# Matching a wanted density within crystals of space group R-3m

We look for a crystal with a density of 2.980 g/cm³, give or take 0.200 g/cm³, among 11 crystals of space group R-3m. Each candidate is calculated in turn with PET-OMat-S in UPET.

Below are the candidates together with their known mean atomic mass.

| candidate | mean atomic mass (u) |
|---|---|
| BaCaF4 | 42.23 |
| FeCo2Ni4 | 58.35 |
| Si3C2 | 21.66 |
| SrHfN2 | 73.53 |
| V2CN | 31.98 |
| Hf3RuN4 | 86.57 |
| Al7Pt | 47.99 |
| SiSn4 | 100.58 |
| Ni3Cu | 59.91 |
| TiAl | 37.42 |
| Lu2Zn17 | 76.92 |

In crystals of space group R-3m, as earlier results show, the density is mostly higher when the mean atomic mass is higher. This served as our guide in the search.

For BaCaF4, the first candidate, the calculated density is 4.057 g/cm³. Too high, so we move to a lower mean atomic mass. The candidate V2CN has 31.98 u and gives 5.955 g/cm³. V2CN did not behave as the rule of thumb predicts, so the mean atomic mass is not all that counts. The search continues from here. To bring the value down, we take Si3C2, which has a lower mean atomic mass (21.66 u). This gives 3.061 g/cm³. This crystal is the one the search was after. Finding it took three runs in total.